### On locating a prescribed band gap among crystals that contain silicon

A band gap of 6.59 eV, within 0.20 eV, is to be found among 12 crystals that contain silicon. Calculations with HSE06 in the unnamed plane-wave code are carried out for one candidate at a time. All calculations were performed on structures that had been relaxed with PBE beforehand. For all candidates the mean atomic mass is known in advance. The values are given in the following table.

```
candidate	structure	mean atomic mass (u)
Si3Sn	R3m	50.7
ScAlSi2O7	C2	21.8
Si5Sn	P3m1	43.2
Mg4SiSn3N8	P3m1	37.1
Si4SnC5	R3m	29.1
MgZnSi2N4	P2_1	25.2
HfSi3O8	Pmm2	32.6
Si9Sn	I-4m2	37.1
Mg4SiSn3As8	P3m1	67.6
Si6SnC7	R3m	26.5
Si2GeSn	Cm	61.9
Rb2SiF6	Fm-3m	34.8
```

In earlier results for crystals that contain silicon, the band gap mostly falls as the mean atomic mass rises, a higher mean atomic mass going with a smaller band gap. This trend guides the selection.

For the first candidate, Si6SnC7, the calculation gives 1.61 eV. Since the value falls short of the target, a candidate with a lower mean atomic mass is chosen, namely ScAlSi2O7 (21.8 u). The calculation yields 6.52 eV. This crystal meets the target of 6.59 eV within the tolerance and is thus the one that was sought. The search required two runs.